## Matching a target transverse speed of sound within a set of crystals of space group P4/mmm that contain oxygen

Among 12 crystals of space group P4/mmm that contain oxygen, one with a transverse speed of sound of 3.9 km/s ± 0.1 km/s is sought. Each candidate is calculated in turn, using PBEsol in VASP. The mean atomic mass of each candidate is already known:

| candidate | mean atomic mass (u) |
|---|---|
| SrMgO2 | 36.0 |
| WS2O | 66.0 |
| CaMgO2 | 24.1 |
| Mg3ZnO4 | 25.3 |
| SrCaO2 | 39.9 |
| RbHf2InO6 | 65.3 |
| Sr2TeO | 79.7 |
| BaMgO2 | 48.4 |
| Ba2SnPbO6 | 69.7 |
| BaTaPO2 | 76.3 |
| NaCdO2 | 41.8 |
| TaPbNO2 | 86.8 |

The choice relies on earlier results for crystals of space group P4/mmm that contain oxygen: where the mean atomic mass is higher, the transverse speed of sound is mostly lower. The search begins with TaPbNO2, which gives 3.2 km/s. The value is too low. Ba2SnPbO6, with a lower mean atomic mass of 69.7 u, comes next and gives 3.2 km/s. Below target. NaCdO2, whose mean atomic mass is lower at 41.8 u, gives 2.7 km/s. Against the rule of thumb, NaCdO2 lies further from the target. So mean atomic mass does not decide alone. The search goes on. With the value too low, CaMgO2 is chosen next for its lower mean atomic mass of 24.1 u. Its result is 5.2 km/s. By a linear estimate from the last two results, the target lies at about 33.3 u in mean atomic mass. Next is SrMgO2 (36.0 u): 4.1 km/s. The last two results, joined by a straight line, place the target near a mean atomic mass of 38.2 u. SrCaO2, with 39.9 u, is closest of those left. Result: 4.0 km/s. With a target of 3.9 km/s, this crystal meets the criterion, and no further crystals are needed.